A wanted minimum direct gap for ScAlMgO4 (R3m): finding the right biaxial strain in the (0001) plane

For ScAlMgO4 (R3m), a minimum direct gap of 4.40 eV is wanted, with a tolerance of 0.01 eV. The biaxial strain in the (0001) plane is changed from run to run, and the minimum direct gap is calculated each time with RPBE in ABINIT. The crystal structures used here had been relaxed beforehand with a different method, PBE. The choice of settings is limited, since a run can be set up only at 0, +0.5, +1 and +1.5 %.

A value of 4.44 eV is found in the first run, which is made at 0 %. The first run was made at an end of the range, and the value obtained was too high. Only the settings on one side therefore remain, so +1 % is tried next. It gives 4.36 eV. A linear estimate from the last two runs puts the target at about +0.50 %. Since the nearest setting that can be used is +0.5 %, the next run is made there. It gives 4.40 eV. The required accuracy has been reached, and the search is finished with three runs.